The question was which of 12 crystals of space group Amm2 had a formation energy of −1.14 eV/atom, within 0.10 eV/atom. We calculated the formation energy one candidate at a time, with r2SCAN in VASP. This was the mean atomic mass we already knew for each candidate:

| candidate | mean atomic mass (u) |
|---|---|
| La3GaIn2Pt3 | 144.59 |
| AlIn3Sb2P2 | 84.61 |
| TaNbW | 152.57 |
| Mn2SeSO8 | 29.07 |
| Ba2NbSbO6 | 58.53 |
| Ag5PS4Cl2 | 64.12 |
| ZrTa3Si8 | 71.56 |
| In2Cu3Sn | 89.83 |
| Ba2TaBiO6 | 76.06 |
| ScNbPb2O6 | 64.83 |
| NaScHf2O6 | 52.09 |
| Ni3PdIr2Si3 | 83.47 |

We relied on a trend from earlier results for crystals of space group Amm2: a higher mean atomic mass mostly came with a higher formation energy.

The search began with NaScHf2O6, at −3.41 eV/atom. To bring the value up, the next pick had a higher mean atomic mass. It was La3GaIn2Pt3, whose mean atomic mass was 144.59 u, and the result was −1.12 eV/atom. That result met the target, and we were done after two runs.